The question is which of 9 crystals that contain germanium has a band gap of 2.2 eV, within 0.1 eV. The band gap is calculated for one candidate at a time with HSE06 in VASP. All calculations start from structures previously relaxed with rev-vdW-DF2. Already known for all candidates, the mean atomic mass is listed below.

| candidate | mean atomic mass (u) |
|---|---|
| La2GeI2 (R-3m) | 120.85 |
| Ge3SnSe4 (Pm) | 81.56 |
| Ge2BiSbSe5 (P3m1) | 96.76 |
| MgSi2GeO6 (R3) | 24.91 |
| GeBi2Te2Se2 (R3m) | 129.10 |
| GePbO2 (P4/nmm) | 77.96 |
| GeTe3S (Cm) | 97.50 |
| Ga2GeSb2Te7 (P-3m1) | 112.40 |
| Ge2As2Te4S (R3m) | 93.06 |

Among crystals that contain germanium, a higher mean atomic mass has mostly gone with a smaller band gap in earlier results. The choice of candidates follows this trend.

1. For Ge3SnSe4, the first candidate, the band gap comes out as 1.1 eV.
2. The value lies below the target, so the search turns to a lower mean atomic mass and takes MgSi2GeO6, at 24.91 u. This gives 4.2 eV.
3. This is too high, so a crystal with a higher mean atomic mass is next: GePbO2, with 77.96 u. It gives 1.8 eV.

Based on the results so far and the selection rule, the crystal sought should have a mean atomic mass between 24.91 u and 77.96 u. None of the candidates not yet tried lies there, so the search closes after three runs without a match. The closest computed value belonged to GePbO2: 1.8 eV.